**Screening of crystals that contain indium for a target mean nearest-neighbour distance**

Target: a mean nearest-neighbour distance of 2.3237 Å, within 0.0300 Å. Candidates: 14 crystals that contain indium. Method: LDA in CP2K 2026.2, one candidate per run.

Candidates and their known mean atomic masses:

```
candidate    structure  mean atomic mass (u)
ScTiInSiO7          P1                    32
Al3InSb2As2         Pm                    74
In8As5P3          Amm2                    87
CuInS2           I-42d                    61
AlInSn4N2        P-6m2                    81
GaInO3             R32                    47
Al2InBSb4          R3m                    83
In2PN             R-3m                    69
InSb3Te5Se          Cm                   120
Sc2GaInN4         P2/m                    41
InCuBr3         P2_1/c                    84
Y2GaInSe6        P-6m2                    84
In7As2P3N2          Cm                    77
GaInGe2Te5         R3m                   108
```

For crystals that contain indium, earlier results indicate that a higher mean atomic mass mostly goes with a larger mean nearest-neighbour distance. The next candidate is chosen on this basis.

Starting with In7As2P3N2, the result is 2.3753 Å.

Since the value is above the target, Al3InSb2As2 is chosen next for its lower mean atomic mass of 74 u. It yields 2.5123 Å.

For Al3InSb2As2, the value shifted in the wrong direction. The mean atomic mass therefore does not determine the result alone, and further candidates are needed. Since the value is above the target, CuInS2 is chosen next for its lower mean atomic mass of 61 u. It yields 2.3135 Å.

The crystal therefore matches the target, and no further candidates are needed.